Which biaxial strain in the (0001) plane gives Mo2Se3S (P3m1) a minimum direct gap of 1.31 eV, within 0.02 eV? To find out, we calculate the minimum direct gap with r2SCAN+D3(BJ) in GPAW 26.7.0 at several settings. We can carry out runs at -1, 0, +1 and +2 % and at no other settings.

We begin at +1 % and obtain 1.09 eV.

This is too low, and a single run does not tell us which way to go. A second run at +2 % gives 1.00 eV.

By a straight-line estimate from the two latest runs, we need about −1.4 %. The closest setting is −1 %, which gives 1.31 eV.

This is within the tolerance, and the search ends here after three runs.